**Finding a wanted elastic constant C44 among crystals that contain carbon**

Which of 11 crystals that contain carbon has an elastic constant C44 of 105.7 GPa, within 6.0 GPa? Each candidate is calculated in turn. The calculations use PBE in the unnamed plane-wave code.

Earlier calculations give the formation energy of each candidate. The table lists them.

| candidate | structure | formation energy (eV/atom) |
|---|---|---|
| TiZnTeC | R3m | 0.239 |
| NbC | rock salt | -0.615 |
| Ta5W2C7 | R-3m | -0.406 |
| HfNbC2 | P4/mmm | -0.799 |
| ZrHfC2 | P4/mmm | -0.954 |
| Al2TeC | R3m | 0.026 |
| WMoC | I-4m2 | -0.078 |
| Na4Mg2CS2 | P4/mmm | -0.166 |
| GeSn2C | P-4m2 | 0.630 |
| ScTl3C3 | P6_3/mmc | 1.044 |
| Ge2C | Fd-3m | 0.849 |

Earlier results cover crystals that contain carbon. In them, a lower elastic constant C44 usually accompanies a higher formation energy. That trend guides which candidate comes next.

The opening candidate is WMoC, with a result of 152.6 GPa.

The result is above the target. So a crystal with a higher formation energy comes next: TiZnTeC, at 0.239 eV/atom. It yields 6.9 GPa.

The last two results define a straight line. It reaches the target at a formation energy of roughly 0.024 eV/atom. Al2TeC, at 0.026 eV/atom, is the nearest remaining crystal. It yields 22.7 GPa.

In total, three runs were made. None produced the wanted crystal. Judging by the results and the guiding rule, the formation energy sought lies between -0.078 eV/atom and 0.026 eV/atom. No remaining candidate has a formation energy in that span. The closest value, 152.6 GPa, belongs to WMoC.